Finding the biaxial strain in the (001) plane that gives NbSiAs (P4/nmm) the wanted strain normal to the plane

We look for the biaxial strain in the (001) plane at which NbSiAs (P4/nmm) has a strain normal to the plane of -1.05 %, within 0.10 %, and run r2SCAN calculations in the unnamed plane-wave code to find it. We can run the calculations only at -2, -1, +1 and +2 %.

Our first run uses +1 % and returns -0.52 %. With the value too high, we turn to +2 %, because a crystal that is stretched in a plane usually gets thinner across it. This run gives -1.02 %. That is within the tolerance, so no further runs are needed.